Which of 11 films with (100) faces that contain oxygen has a minimum direct gap of 1.565 eV, within 0.100 eV? We calculate the minimum direct gap for one candidate at a time, with PBE in GPAW.

Earlier work gives us the mean nearest-neighbour distance for all candidates. The table collects them.

| candidate | crystal structure | film | mean nearest-neighbour distance (Å) |
|---|---|---|---|
| ZrHfO4(100) | I-4m2 | 8.0 Å | 2.0041 |
| CaTa2O6(100) | P4_2/mnm | 7.4 Å | 1.9528 |
| GeO2(100) | rutile | 4.5 Å | 1.8448 |
| YZnAsO(100) | P4/nmm | 7.9 Å | 2.3092 |
| ZrGeO4(100) | Cmmm | 6.6 Å | 1.9017 |
| Nb2O5(100) | C2/m | 19.4 Å | 1.8492 |
| HfGeO4(100) | Cmmm | 6.6 Å | 1.9054 |
| SiO2(100) | P2_1 | 4.4 Å | 1.6476 |
| Zn3SO2(100) | Imm2 | 3.5 Å | 1.9538 |
| InBiO3(100) | Pnma | 6.1 Å | 2.1294 |
| NaAuO2(100) | C2/m | 11.9 Å | 2.1469 |

Earlier results for films with (100) faces that contain oxygen show that those with a larger mean nearest-neighbour distance mostly have a smaller minimum direct gap. We use this to guide the choice. Candidate one is Nb2O5(100). The calculation gives 1.959 eV. The result lies above the target. The next candidate needs a larger mean nearest-neighbour distance. We take ZrGeO4(100) (1.9017 Å) and get 1.637 eV. This is the crystal we are looking for, so the search ends.